Among 11 crystals that contain germanium, one with an effective electron mass of 0.389 mₑ, within 0.020 mₑ, is wanted. Calculations with RPBE in VASP treat one candidate at a time.

For each candidate, the band gap is already known from previous calculations. The table below shows these values.

```
candidate   structure  band gap (eV)
ZrHfSiGeO8      I-4m2          4.402
ZrHfGeSnO8        I-4          3.141
Ge2N2O         Cmc2_1          2.240
ZrHfTiGeO8        I-4          3.142
Si22GeSn           P1          0.582
GeTe        rock salt          0.452
HfTiGe2O8        Immm          1.408
ZrHfGe2O8       I-4m2          3.804
MgGeN2         P2_1/c          2.136
GeC              R-3m          0.602
Ge2SnO6          C222          2.346
```

In earlier results for crystals that contain germanium, the band gap and the effective electron mass mostly rise together, so a larger band gap points to a larger effective electron mass. This rule informs the choice.

1. The search starts with MgGeN2. The result is 0.236 mₑ.
2. The result falls short of the target. We therefore turn to Ge2SnO6, whose band gap of 2.346 eV is larger. Its value is 0.384 mₑ.

This lies within the tolerance. This crystal is the one that was sought.